Our target is a strain normal to the plane of 1.487 % for ScAlO3 (Pnma), within 0.100 %. We vary the biaxial strain in the (010) plane and calculate each setting with PBEsol in VASP. We restrict the search to -1.5, -0.75, +0.75 and +1.5 %, since these are the only settings at which a run is possible.

Our first setting is -0.75 %. It gives 0.717 %.

The value so far is too low. Since a crystal that is stretched in a plane usually gets thinner across it, we move to -1.5 %, which gives 1.486 %. With this value inside the tolerance, the search is complete after two runs.